### Searching crystals that contain calcium for the desired minimum direct gap

This section follows a search through 10 crystals that contain calcium for a minimum direct gap of 3.158 eV, with a tolerance of 0.100 eV, where each candidate was calculated in turn with WC in FLEUR MaX-R8.1. The geometries were taken from an earlier relaxation with PBEsol.

The mean atomic mass, already known for each candidate, is listed in the following table.

| candidate | structure | mean atomic mass (u) |
|---|---|---|
| Ca3BiN | Pm-3m | 68.6 |
| Ca4Bi2O | I4/mmm | 84.9 |
| Ca4As2O | I4/mmm | 46.6 |
| Ca4P2O | I4/mmm | 34.0 |
| Ba2CaWO6 | I4/m | 59.5 |
| Sr2CaBi2 | P-3m1 | 126.7 |
| CaHf2PbO6 | P4/mmm | 70.0 |
| Rb2CaH4 | I4/mmm | 30.7 |
| Ca4Sb2O | I4/mmm | 60.0 |
| Ca2SbCl | P3m1 | 59.3 |

For crystals that contain calcium, previous results indicate that the minimum direct gap is mostly smaller when the mean atomic mass is higher, and the search made use of this.

The first candidate is Ca4Sb2O, whose minimum direct gap comes out as 1.107 eV.

The value is too low, which points to a crystal with a lower mean atomic mass, and Rb2CaH4, whose mean atomic mass is 30.7 u, yields 3.152 eV.

This is the crystal that was sought, and the search ends here.